The search looks for the pressure that brings the mean nearest-neighbour distance of ZrTa7C8 (P2/m) to 2.2131 Å within 0.0008 Å, using PBEsol calculations in GPAW. Runs are possible only at 0, 2.5, 5 and 7.5 GPa.

The search starts at 0 GPa with a result of 2.2232 Å.

It is known that pressure usually brings the atoms closer together. As the value so far is too high, 2.5 GPa is chosen next and yields 2.2179 Å.

From a straight line through the last two results, the target lies near 4.8 GPa. At 5 GPa, the closest available setting, the result is 2.2127 Å.

This meets the target 2.2131 Å within the tolerance. The search ends here, after three runs.